The candidates are 11 bismuth-doped crystals, and the target is a substitution energy of 5.1 eV, within 0.3 eV. Calculations with r2SCAN in the unnamed plane-wave code treat them one at a time. Earlier calculations provide the change in volume per atom of all candidates, as summarized below.

| candidate | crystal structure | defect | change in volume (%) |
|---|---|---|---|
| TeSe5 | P1 | Bi-doped, cell of 30 atoms | -1.080 |
| Ti2Sn | P6_3/mmc | Bi-doped, cell of 36 atoms | 0.515 |
| Mg7ZnS8 | Cmmm | Bi-doped, cell of 48 atoms | 2.660 |
| NbTe2 | C2/m | Bi-doped, cell of 27 atoms | -0.419 |
| AgCSN | Pnnm | Bi-doped, cell of 32 atoms | 3.395 |
| Ta2Nb3C5 | R-3m | Bi-doped, cell of 40 atoms | 2.337 |
| CaWO4 | I4_1/a | Bi-doped, cell of 48 atoms | 0.582 |
| Sc2Ge2O7 | C2/m | Bi-doped, cell of 33 atoms | 2.087 |
| Ti2AlN | P6_3/mmc | Bi-doped, cell of 32 atoms | 4.016 |
| Ga4SnSb2Se | I-42m | Bi-doped, cell of 40 atoms | 0.531 |
| GaP | zinc blende | Bi-doped, cell of 32 atoms | 2.881 |

Within bismuth-doped crystals, those with a larger change in volume per atom have mostly shown a higher substitution energy in earlier results, and the selection follows this rule. Bi-doped NbTe2 comes first and gives 1.3 eV. The next candidate, Bi-doped Sc2Ge2O7, has a larger change in volume per atom of 2.087 %, chosen because the last result was too low. Its result is 4.3 eV. Following a straight line through the two latest results, the target lies at a change in volume per atom near 2.755 %, so Bi-doped Mg7ZnS8 (2.660 %), the nearest remaining candidate, is tried and gives 4.9 eV. The search therefore ends here, with this crystal as the one sought.